### A search by formation energy among crystals that contain magnesium

Search among 14 crystals that contain magnesium for a formation energy of −2.231 eV/atom, within 0.070 eV/atom. Each formation energy is calculated separately, with PBE+D3(BJ) in VASP. Each candidate has a known volume per atom from earlier work. The values are these:

| candidate | volume per atom (Å³) |
|---|---|
| Mg2CdSn3O6 (P4mm) | 15.67 |
| CaMgPBr (R3m) | 23.73 |
| CaMgCl4 (P2/m) | 24.77 |
| Mg4I7Br (P3m1) | 32.72 |
| Mg3CdO4 (P-43m) | 12.93 |
| Mg2CdCl6 (P-31m) | 23.05 |
| Mg2ZrGeO6 (Pmm2) | 12.87 |
| MgHg2SnO5 (P3m1) | 13.92 |
| MgHgI4 (P-4m2) | 39.82 |
| MgAlGaS4 (R3m) | 19.87 |
| MgCuPI (R3m) | 22.03 |
| LiMgSb (P4/nmm) | 20.47 |
| Mg2SnO4 (spinel) | 11.37 |
| MgSiO3 (R-3) | 8.84 |

Earlier results for crystals that contain magnesium show a trend. Those with a larger volume per atom mostly have a higher formation energy. This guides the choice. First candidate: MgSiO3, giving −2.838 eV/atom. Since the result is too low, the next candidate has a larger volume per atom. This is Mg2CdSn3O6, with 15.67 Å³. Its result: −1.534 eV/atom. From the last two results, a straight line gives a volume per atom of about 12.02 Å³. The candidate Mg2SnO4, at 11.37 Å³, is nearest. It gives −2.378 eV/atom. A straight line through the last two results puts the target at a volume per atom of about 12.12 Å³. Of the candidates left, Mg2ZrGeO6 comes nearest, at 12.87 Å³. It gives −2.388 eV/atom. The result for Mg2ZrGeO6 moved away from the target. This goes against the rule of thumb. So the volume per atom is not all that counts. The search goes on. Since the result is too low, the next candidate has a larger volume per atom. This is MgHg2SnO5, with 13.92 Å³. Its result: −0.999 eV/atom. Since the result is too high, the next candidate has a smaller volume per atom. This is Mg3CdO4, with 12.93 Å³. Its result: −2.273 eV/atom. That is close enough to −2.231 eV/atom. This crystal is the answer.